# A screen of crystals of four elements by mean nearest-neighbour distance

Which of 10 crystals of four elements has a mean nearest-neighbour distance of 2.999 Å, within 0.040 Å? This is answered by calculating the mean nearest-neighbour distance of one candidate at a time, with PBE in Quantum ESPRESSO. Each candidate's mean atomic mass was available from the start and is listed below.

```
candidate           mean atomic mass (u)
In2B2AsN3 (Pmm2)                      46
KLaSn2O6 (P4/mmm)                     51
CdGeSbN (P3m1)                        80
Ni3PtSi2Ge2 (Pm)                      72
Cs2InAuBr6 (Fm-3m)                   106
Cd4SnTeSe4 (R3m)                     101
LuTaSi2O8 (I-4)                       45
MgTa2SnO8 (Amm2)                      53
BiSbN2Cl2 (Cmmm)                      72
RbKHfCl6 (F-43m)                      57
```

Among crystals of four elements, earlier results suggest that a higher mean atomic mass mostly goes with a larger mean nearest-neighbour distance. The search uses this to choose the next candidate.

The search begins with BiSbN2Cl2, which gives 2.365 Å.

To bring the result up, the search picks a crystal with a higher mean atomic mass: Cs2InAuBr6 (106 u). It gives 3.020 Å.

This crystal meets the target of 2.999 Å, which ends the search.